We run SIESTA with PBEsol+D3 at several values of the biaxial strain in the (0001) plane until the strain normal to the plane of SrMgSe2 (R-3m) lies within 0.10 % of -1.06 %. Runs are possible only at -1.5, -0.75, +0.75 and +1.5 %, and the search therefore stays within this set.

Starting at -0.75 %, we find 0.56 %.
The current value is too high. Since a crystal that is stretched in a plane usually gets thinner across it, the search moves to +0.75 %, which gives -0.55 %.
A linear estimate from the last two runs places the target near +1.44 %. We run at +1.5 %, the closest setting available, and obtain -1.11 %.
This is close enough to the target of -1.06 %, and the protocol ends after three runs.